For BaSr2Ti3O9 (P4/mmm), we search for the biaxial strain in the (001) plane that brings the volume per atom to 12.170 Å³, allowing a deviation of 0.030 Å³. All runs use r2SCAN in VASP. Only the following settings are available for runs: -1.6, -0.8, 0, +0.8 and +1.6 %.

Starting at 0 %, we find 12.249 Å³. Here stretching a crystal usually gives it more volume. With the value so far too high, that places the next run at -0.8 %, and the result there is 12.117 Å³. We are left with two neighbouring settings, -0.8 % and 0 %, whose results bracket the target of 12.170 Å³ without either falling within the tolerance. The closer result belongs to -0.8 %: 12.117 Å³. A straight line through both results meets the target at about -0.48 %.